## Search over pressure for a target maximum atomic spin moment in ReWS4 (P-6m2)

Goal: a maximum atomic spin moment of 0.664 μB (within 0.010 μB) for ReWS4 (P-6m2), reached by changing the pressure. Calculations were done with r2SCAN+rVV10 in VASP. Before these calculations, all structures had already been relaxed with rev-vdW-DF2. Calculations could be set up at 0, 1.5, 3, 4.5 and 6 GPa and at no other settings.

Starting at 0 GPa, we obtained 0.774 μB. After the first run at the end of the range gave too high a value, the only settings left were on one side of it. We ran 3 GPa next. The result was 0.639 μB.

The target was bracketed by 0 GPa and 3 GPa. We ran 1.5 GPa next, between the two, and obtained 0.700 μB. Results for 1.5 GPa and 3 GPa, two neighbouring settings, enclosed the target of 0.664 μB. Both lay outside the tolerance, so the search stopped without a match. Of the two, 3 GPa was closer with 0.639 μB, and a linear estimate put the target at about 2.4 GPa.